**Which of the crystals with the rock-salt structure has the wanted mean nearest-neighbour distance?**

The goal here is to find, among 13 crystals with the rock-salt structure, a crystal with a mean nearest-neighbour distance of 2.024 Å, within 0.040 Å. Each candidate is calculated separately with PBEsol in VASP.

Before the search begins, the mean atomic mass is known for every candidate. The table lists these values.

| candidate | mean atomic mass (u) |
|---|---|
| ZnO | 40.7 |
| HoBi | 187.0 |
| CaTe | 83.8 |
| TaO | 98.5 |
| BAs | 42.9 |
| AuBr | 138.4 |
| BN | 12.4 |
| BP | 20.9 |
| GaBi | 139.4 |
| HoN | 89.5 |
| PbO | 111.6 |
| CrC | 32.0 |
| ZrTe | 109.4 |

The choice of candidate is guided by earlier results for crystals with the rock-salt structure, in which a higher mean atomic mass mostly came with a larger mean nearest-neighbour distance.

First, we calculate AuBr. The result is 2.816 Å. The value lies above the target. We therefore choose a crystal with a lower mean atomic mass, namely BAs (42.9 u), which gives 2.288 Å. Since the result is above the target, we look for a lower mean atomic mass. BN, at 12.4 u, gives 1.742 Å. From a linear estimate, a mean atomic mass of about 28.2 u should hit the target. Of the remaining crystals, CrC is closest at 32.0 u, and its result is 2.019 Å. With a result this close to 2.024 Å, this crystal is the answer, found after four runs.